**Which of the crystals that contain sulfur has the wanted bulk modulus**

We look for a crystal among 9 crystals that contain sulfur whose bulk modulus is 49.64 GPa, to within 1.00 GPa. Candidates are calculated one by one with PET-MAD-S 1.6 in UPET. Earlier calculations give the mean nearest-neighbour distance for every candidate, as shown in the following table.

```
candidate    structure  mean nearest-neighbour distance (Å)
Ca4NbBiS8         C2/m                                 2.57
MgBe4Se4S         Imm2                                 2.25
Hg10TeSe8S          Cm                                 2.67
MgCd3Se2S2        P3m1                                 2.55
Cs2Pd2PtS4        Fmmm                                 2.65
ZnHgSeS           P3m1                                 2.46
Rb2Na2Se3S3         Cm                                 2.61
Mg5Cd3Se3S5         Cm                                 2.49
Mg3CdSeS3         Pmm2                                 2.48
```

Earlier results for crystals that contain sulfur show that those with a larger mean nearest-neighbour distance mostly have a lower bulk modulus. This guides the choice of the next candidate.

For the first candidate, Mg3CdSeS3, the bulk modulus comes out as 56.03 GPa.

The value is too high, which points to a larger mean nearest-neighbour distance. The next choice, MgCd3Se2S2 at 2.55 Å, yields 53.77 GPa.

Since the result exceeds the target, the next choice is Ca4NbBiS8, whose mean nearest-neighbour distance of 2.57 Å is larger. It yields 46.00 GPa.

No candidate was found. Going by the results collected and the rule used to choose candidates, a crystal that meets the target would have a mean nearest-neighbour distance between 2.55 Å and 2.57 Å. None of the candidates still untried falls there. The best result, 46.00 GPa, belongs to Ca4NbBiS8.